On the band gap of crystals of three elements and the search for a target value

Among 12 crystals of three elements, we seek one with a band gap of 3.51 eV within 0.10 eV. The band gap is calculated for one candidate at a time with WC in GPAW 26.7.0. The crystal structures were relaxed beforehand with PBEsol. The table below lists the previously known mean atomic mass of each candidate.

```
candidate  structure  mean atomic mass (u)
FeRu2Sn      Heusler                  94.2
SrTiO3          Imma                  36.7
Hg4SeS3         P3m1                 122.2
MgZnTe2         P3m1                  86.2
CaTa2O6        P-31m                  55.3
TaNbMo4        F-43m                 109.6
Zn2AsI          R-3m                  83.1
TlAgSe2         P3m1                 117.5
GeSnS4           I-4                  53.3
K3ZnH5        I4/mcm                  20.9
SnPbTe2       P4/nmm                 145.3
YNbO4           P2/c                  41.0
```

As earlier results for crystals of three elements show, candidates whose mean atomic mass is higher usually have a band gap that is smaller. The search is steered by this trend.

For the first candidate, MgZnTe2, the calculation yields 1.26 eV. With the result too low, SrTiO3 is selected for its lower mean atomic mass (36.7 u). Its calculated value is 1.95 eV. The value lies below the target. The next candidate, K3ZnH5, has a lower mean atomic mass of 20.9 u and gives 3.57 eV. Accordingly, this is the crystal in question, and the search ends here.